### Locating a prescribed minimum direct gap within a set of crystals that contain scandium

Which of 11 crystals that contain scandium has a minimum direct gap of 3.466 eV, within 0.100 eV? Calculations with PBE in GPAW are run for one candidate at a time.

The table below lists the formation energy for each candidate. These values come from earlier calculations.

```
candidate   structure  formation energy (eV/atom)
Y2Sc3InN6          Cm                     −1.4219
ScAlSb2           R3m                     −0.2738
Sc2Si2O7         C2/m                     −3.1120
Sc3AlIn2N6       P3m1                     −0.9579
NaSc2NbO6        P4mm                     −2.7962
BaSc2HfO6         R32                     −3.1418
ScInSe3            Cm                     −1.0490
ScH2F          P4/mmm                     −1.4395
Sc2Se3           R-3c                     −1.6724
Sc3CuTe2S3      P-62m                     −1.0459
ScTaO4         Cmc2_1                     −3.0522
```

Earlier work on crystals that contain scandium links the formation energy to the minimum direct gap inversely. Where the formation energy is higher, the minimum direct gap mostly falls. This guides the selection.

The calculation begins with Sc3CuTe2S3 and yields 1.242 eV. This result is too low. A crystal with a lower formation energy is taken next. This is ScTaO4, with a formation energy of −3.0522 eV/atom, and it gives 3.440 eV. It meets the target of 3.466 eV within the tolerance. The search ends after two runs.